At what pressure does the lattice parameter a of MgZnO2 (C2/m) come to 10.0306 Å? A result within 0.0090 Å is accepted, and each run is made with SevenNet-0 in SevenNet. The settings at which a calculation may be performed are restricted to 0, 2.5, 5, 7.5 and 10 GPa.

A starting value of 9.9820 Å is obtained at 5 GPa.
It is known that pressure usually shortens the lattice parameters. With the current value too low, the setting is therefore moved to 0 GPa, and 10.0822 Å is obtained.
If the last two points are joined by a straight line, the target is met at roughly 2.6 GPa. At 2.5 GPa, the nearest setting that can be used, the result is 10.0305 Å.
The required value, 10.0306 Å, is reproduced within the tolerance, and the search is concluded.